Target: density of Zr3GeO8 (Pmmm) equal to 5.415 g/cm³, tolerance 0.007 g/cm³. Variable: strain along [010] under uniaxial stress. Method: r2SCAN. Program: VASP. Runs are available only at the following settings: 0, +1, +2 and +3 %.

At 0 %, the calculated value is 5.429 g/cm³.

As stretching a crystal usually lowers its density, a value that is too high indicates on which side to continue. The next run uses +1 % and yields 5.393 g/cm³.

The search ends without a setting that satisfies the tolerance. Adjacent settings 0 % and +1 % bracket the target of 5.415 g/cm³, but both miss it by more than the tolerance. 0 % comes closest, with 5.429 g/cm³. By linear interpolation, the target would be reached at about +0.4 %.